Calculations with r2SCAN in VASP 6.6.1 were made to find at which biaxial strain in the (0001) plane the strain normal to the plane of GeTe (R3m) would come to 1.39 %, with a tolerance of 0.20 %. Only the settings -2, -1, +1 and +2 % were open to calculation.

Starting at +1 %, the calculation gave -1.04 %.

The current result was too low. As a crystal that is stretched in a plane usually gets thinner across it, the setting was moved to -1 %, where the value came out at 1.25 %. This result met the target of 1.39 % within the tolerance, which ended the search after two runs.